The question was which of 17 crystals of four elements has a formation energy of -2.364 eV/atom, to within 0.100 eV/atom. I calculated the formation energy for one candidate at a time with PBEsol in VASP 6.6.1. From earlier calculations, the mean nearest-neighbour distance of each candidate is as follows:

```
candidate           mean nearest-neighbour distance (Å)
BaSrLi2P2 (Imm2)                                 2.7629
AlTlSeS (R3m)                                    2.6683
Ba2SrPb3O9 (Cmmm)                                2.2859
InAgSeS (R3m)                                    2.7081
GdAlGa2O6 (Cm)                                   1.8794
BaZn2AsP (P3m1)                                  2.6311
CoNi2IrGe4 (Pm)                                  2.3577
NaLi3Nb4O12 (R3)                                 1.9381
Cd6PtRuC2 (P4/mmm)                               2.3802
Ti2Mo2CN3 (P3m1)                                 2.1421
CaSiSnO5 (C2/c)                                  1.7992
AlIn2Sb2N (Cm)                                   2.2567
Ta2CrCN2 (Imm2)                                  2.0901
Zn3Hg3TeSe5 (P31m)                               2.5177
SrCaCu3O5 (Imm2)                                 2.0409
ZrTaPb2O6 (Fm-3m)                                2.1890
Al2Ga6SbAs7 (P3m1)                               2.4681
```

Within crystals of four elements, earlier results point to a higher formation energy for those with a larger mean nearest-neighbour distance in most cases, so I used that as a guide.

The search began with AlTlSeS, giving -0.739 eV/atom. Since the result is above the target, I picked ZrTaPb2O6, whose mean nearest-neighbour distance is smaller, at 2.1890 Å. It came out at -2.342 eV/atom. This crystal fits the target, so no further candidates needed checking.